**Searching crystals of space group P3m1 for a target density**

The aim was to find, among 11 crystals of space group P3m1, a crystal with a density of 5.0 g/cm³ within 0.1 g/cm³. Calculations used PBE+D3(BJ) in GPAW, one candidate after another. The table lists the mean atomic mass of each candidate, which was already known.

```
candidate  mean atomic mass (u)
ZrHfTiS6                   56.7
Ti3SeS5                    42.5
Ti3Se4S2                   58.2
TaSbS4                     71.8
VAsBr                      68.6
TaSbI                     143.2
TiSn2SeS5                  58.3
ZnCdSeS                    72.2
ZrHfTiTe6                 120.4
AlGaInP3                   50.7
ZrHfTiSe6                  87.9
```

For crystals of space group P3m1, earlier results show that the density is mostly higher where the mean atomic mass is higher. The search made use of this.

For AlGaInP3, the first candidate, the density is 3.8 g/cm³. The result falls short of the target. ZnCdSeS, with its higher mean atomic mass of 72.2 u, gives 5.0 g/cm³. Its value matches 5.0 g/cm³ within the tolerance, so this crystal is the one we looked for.